The question here is which of 12 crystals that contain carbon has a density of states near the Fermi level of 0.28 states/eV per atom, within 0.02 states/eV per atom. The density of states near the Fermi level is calculated one candidate at a time with revPBE in VASP. The mean nearest-neighbour distance of each candidate is already known from earlier calculations and is listed in the table below.

| candidate | structure | mean nearest-neighbour distance (Å) |
|---|---|---|
| Zr2SnC | P6_3/mmc | 2.526 |
| WMoC | P3m1 | 2.130 |
| HfAlWC | P-6m2 | 2.360 |
| ZrC | rock salt | 2.364 |
| Ta2Nb2TeC2S | Pmm2 | 2.403 |
| HfMoC | P3m1 | 2.194 |
| VGeSnC | Pmm2 | 2.153 |
| VSnPbC | Pmm2 | 2.266 |
| VC | rock salt | 2.089 |
| Zr2InC | P6_3/mmc | 2.539 |
| TiAlWC | P-6m2 | 2.294 |
| Nb2SiC | R-3m | 2.347 |

Earlier results for crystals that contain carbon show that those with a larger mean nearest-neighbour distance mostly have a lower value of the density of states near the Fermi level. This was used to guide the choice of candidates. Starting with VGeSnC, the density of states near the Fermi level comes out as 0.67 states/eV per atom. Since the result is above the target, a crystal with a larger mean nearest-neighbour distance is chosen next. This is Zr2InC, whose mean nearest-neighbour distance is 2.539 Å, and it gives 0.29 states/eV per atom. This matches the target of 0.28 states/eV per atom within the tolerance, so the search among the crystals ends here.